Which of 9 oxygen-doped crystals that contain nitrogen reaches a substitution energy of −2.695 eV, within 0.060 eV? To answer this, the substitution energy is computed with MACE-MPA-0+D3(BJ) in MACE 0.3.16 for one candidate at a time.

For each candidate, the change in volume per atom is known from previous calculations. The values are as follows.

```
candidate  crystal structure                     defect  change in volume (%)
GaIn3N4                 P3m1  O-doped, cell of 32 atoms                 0.348
Sr2BrN                  R-3m  O-doped, cell of 28 atoms                −0.439
AlN                 wurtzite  O-doped, cell of 48 atoms                 0.361
GaAlN2                Pmn2_1  O-doped, cell of 32 atoms                 0.666
Si2GeN4                   Cc  O-doped, cell of 28 atoms                 0.758
Y3AlN4                  R-3m  O-doped, cell of 32 atoms                −0.514
Al2Ga2P3N                 C2  O-doped, cell of 32 atoms                 0.441
YScAl2N4                R-3m  O-doped, cell of 32 atoms                −0.163
Sc2InN3               I4/mmm  O-doped, cell of 30 atoms                −0.377
```

For oxygen-doped crystals that contain nitrogen, a larger change in volume per atom has mostly been found together with a higher substitution energy in earlier results. The search uses this to decide which candidate to calculate next. Beginning with O-doped Sr2BrN, the workflow obtains a substitution energy of −3.254 eV. Since the result lies below the target, a crystal with a larger change in volume per atom is taken next: O-doped YScAl2N4, at −0.163 %, which gives −2.830 eV. With the last result too low, O-doped GaIn3N4 is chosen next for its larger change in volume per atom of 0.348 %. Its calculation gives −2.632 eV. No crystal found in the search reaches −2.695 eV, and the workflow therefore closes after three runs. Following the rule used to choose candidates, and in light of the values already computed, the change in volume per atom of the wanted crystal is expected to lie between −0.163 % and 0.348 %. None of the untried candidates does, so the search ends with O-doped GaIn3N4's −2.632 eV as the closest result.